The question is which of 10 crystals with the rock-salt structure has a mean nearest-neighbour distance of 2.6071 Å, within 0.0200 Å. I calculate the mean nearest-neighbour distance with CHGNet 0.3.0 in the chgnet package, one candidate at a time.

For each candidate, the mean atomic mass is already known. The table gives it.

```json
[
  {"candidate": "SrS", "mean atomic mass (u)": 60},
  {"candidate": "CuO", "mean atomic mass (u)": 40},
  {"candidate": "LaAs", "mean atomic mass (u)": 107},
  {"candidate": "GeSe", "mean atomic mass (u)": 76},
  {"candidate": "LaSb", "mean atomic mass (u)": 130},
  {"candidate": "SrO", "mean atomic mass (u)": 52},
  {"candidate": "GeS", "mean atomic mass (u)": 52},
  {"candidate": "MgS", "mean atomic mass (u)": 28},
  {"candidate": "LaP", "mean atomic mass (u)": 85},
  {"candidate": "GeTe", "mean atomic mass (u)": 100}
]
```

The choice follows a trend from earlier results for crystals with the rock-salt structure: a higher mean atomic mass mostly comes with a larger mean nearest-neighbour distance.

SrS goes first, at 3.0340 Å. Too high, so I move to a lower mean atomic mass. MgS has 28 u and comes out at 2.6136 Å. So the answer is MgS, with 2.6136 Å.